**Tuning the band gap of Si3Ge3N8 (Imm2) by strain along [100] under uniaxial stress**

Calculations with HSE06@PBE in GPAW were used to locate the strain along [100] under uniaxial stress at which the band gap of Si3Ge3N8 (Imm2) came to 3.410 eV, within 0.020 eV. The crystal structures had been relaxed with PBE before these calculations. Only the settings -4.5, -3, -1.5 and 0 % were available for the calculations.

The search began at −3 %, which gave 3.461 eV. The value so far was too high, so a second calculation was performed at 0 % to determine the direction. This gave 3.263 eV. Because the target lay between the results at −3 % and 0 %, the search continued at −1.5 %, which gave 3.356 eV. Although the target of 3.410 eV lay between the results for the neighbouring settings −3 % and −1.5 %, neither was within the tolerance, and the search therefore found no suitable setting. The best result was 3.461 eV, for −3 %. Interpolating linearly between the two gave an estimate of about −2.3 %.